Using PBE in VASP 6.6.1, we searched for the share of Ge replaced by Si at which the volume per atom of Ge (diamond) equalled 20.45 Å³ within 0.10 Å³. Only 0, 25, 62.5, 87.5 and 100 % were open to calculation, so the answer had to be chosen from among these values.

At 87.5 %, the first calculation gave 20.79 Å³.

Too high, but one run alone did not reveal which way to move. A run at 100 % followed and gave 20.44 Å³. This fell within the tolerance, so the search was complete after two runs.